We want a crystal with a minimum direct gap of 0.44 eV, within 0.10 eV, from a list of 10 crystals of space group P3m1. Method: B3LYP, program: VASP 6.6.1, one candidate per run. The structures used here were relaxed with PBE first. Here is the mean atomic mass for every candidate, known before the search:

```json
[
  {"candidate": "ZnHgS2", "mean atomic mass (u)": 82.52},
  {"candidate": "Al3As2P", "mean atomic mass (u)": 43.63},
  {"candidate": "In3As2P", "mean atomic mass (u)": 87.55},
  {"candidate": "Hg4SeS3", "mean atomic mass (u)": 122.19},
  {"candidate": "HfTiSi2C4", "mean atomic mass (u)": 41.32},
  {"candidate": "Al8Sb3As3P2", "mean atomic mass (u)": 54.24},
  {"candidate": "GaInBN3", "mean atomic mass (u)": 39.56},
  {"candidate": "Ga3As2P", "mean atomic mass (u)": 65.00},
  {"candidate": "Sc2GaInN4", "mean atomic mass (u)": 41.31},
  {"candidate": "MgCdS2", "mean atomic mass (u)": 50.21}
]
```

The choice is guided by earlier results for crystals of space group P3m1, where a higher mean atomic mass mostly came with a smaller minimum direct gap. Starting with MgCdS2: 3.31 eV. The last result is above the target, so the search moves to a higher mean atomic mass. Hg4SeS3, with 122.19 u, gives 0.44 eV. This is the crystal we were looking for, found after two runs.